# Determination of the biaxial strain in the (001) plane at which Ga2O3 (C2/m) attains a specified density

A value of the biaxial strain in the (001) plane is sought for which Ga2O3 (C2/m) has a density of 6.010 g/cm³, within 0.009 g/cm³. The density is calculated with PET-OMAD-S using UPET. Calculations are available only at the settings -2.4, -1.6, -0.8 and 0 %.

Starting at 0 %, the calculation yields 5.888 g/cm³. Because stretching a crystal usually lowers its density, a value that is too low indicates on which side the search should continue. Accordingly, -0.8 % is tried next, and 5.949 g/cm³ is obtained. The last two runs, joined by a straight line, put the target at roughly -1.60 %. The run is made at -1.6 %, the nearest available setting, and gives 6.013 g/cm³. The result agrees with the target, 6.010 g/cm³, to within the tolerance. The search is therefore stopped.